Which of these 12 crystals of space group I4/mmm has a volume per atom of 26.72 Å³, to within 0.70 Å³? To find out, we calculate the volume per atom for one candidate at a time, using PBE+D3(BJ) in the unnamed code. To guide the search, we can use the mean atomic mass, which is known for all candidates. Here it is:

```
candidate  mean atomic mass (u)
PCS4                         29
CaF4                         23
Se3Br                        79
Ba2HfO4                      74
Be                            9
Cu                           64
SnSe                         99
I                           127
Al                           27
PbSe                        143
Hg                          201
MoSi2                        51
```

Let us use what is already known about crystals of space group I4/mmm. For these crystals, earlier results show that a higher mean atomic mass mostly comes with a larger volume per atom, and this helps us decide which candidate to try.

We begin the search with PCS4. The result is 15.37 Å³. Too low, so next comes SnSe with a higher mean atomic mass of 99 u, giving 26.61 Å³. Because this result is within the tolerance, this crystal is the one we were looking for.